# Search among crystals that contain hafnium for a chosen Young's modulus

The question here is which of 11 crystals that contain hafnium has a Young's modulus of 179 GPa, within 10 GPa. The Young's modulus was calculated with PET-OMat-S in UPET, for one candidate at a time. From earlier calculations, the formation energy of each candidate is known. We list these values here.

\begin{tabular}{lrr}
\hline
candidate & structure & formation energy (eV/atom) \\
\hline
ZrHf2N2 & R3m & -1.50 \\
ZrHfTi2Si8 & C222 & -0.50 \\
Hf3Ni4 & R-3 & -0.50 \\
HfTiCuSb3 & Pmm2 & -0.30 \\
ZrHfSiC & P4/mmm & -0.39 \\
HfSi4GeN8 & I-4 & -0.91 \\
Zr3Hf2N5 & I4/mmm & -1.81 \\
HfW2MoN4 & Pm & -0.68 \\
ZrHf5Ni3Pt3Ge6 & Pmm2 & -0.84 \\
Zr2Hf2CN3 & R3m & -1.63 \\
Zr3Hf2Ga & P-6m2 & -0.11 \\
\hline
\end{tabular}

Among crystals that contain hafnium, a higher formation energy mostly goes with a lower Young's modulus, according to earlier results. This guides which candidate to try next.

1. The search begins with HfTiCuSb3. Its Young's modulus is 114 GPa.
2. This is below the target, so we turned to HfW2MoN4, whose formation energy of -0.68 eV/atom is lower. Its result is 452 GPa.
3. The linear estimate based on the last two results is a formation energy of about -0.37 eV/atom. We therefore calculated ZrHfSiC, whose formation energy of -0.39 eV/atom is the closest among those left, and obtained 177 GPa.

The search is complete: this is the crystal being looked for.